## Search for a specific volume per atom among crystals of space group P4/mmm

Among 15 crystals of space group P4/mmm, I looked for one with a volume per atom of 23.973 Å³ (within 0.500 Å³), calculating candidates one by one with PET-OMAD-S in UPET. Each candidate's mean atomic mass, which was available beforehand, is given below.

```
candidate,mean atomic mass (u)
YScGa2N4,41.2
Ca2ScNbO6,31.4
K2NbSbO6,38.9
Zn2TeS,72.6
TaIn3,131.4
ZrSF2,40.3
ZnAl7,31.8
Sc2AlGaN4,30.3
Sc3InN4,38.2
Ti6AlInC2,45.3
Sr2TiRuO6,42.0
Li2ICl,44.1
CsSnI2Br,117.1
PdIr,149.3
InAg6Pb,121.2
```

Among crystals of space group P4/mmm, a higher mean atomic mass has generally gone together with a larger volume per atom in earlier results. The selection here is guided accordingly.

For the first candidate, Ti6AlInC2, the volume per atom comes out as 14.491 Å³. Since the result is below the target, I chose a crystal with a higher mean atomic mass, namely CsSnI2Br (117.1 u), which gave 43.189 Å³. A linear estimate from the last two results points to a mean atomic mass near 69.0 u. The closest remaining candidate is Zn2TeS, at 72.6 u, which gives 19.527 Å³. After three runs, the search has not found a suitable crystal. The results and the guiding rule place the wanted mean atomic mass between 72.6 u and 117.1 u, yet no candidate left to try lies in that interval. The nearest value came from Zn2TeS, with 19.527 Å³.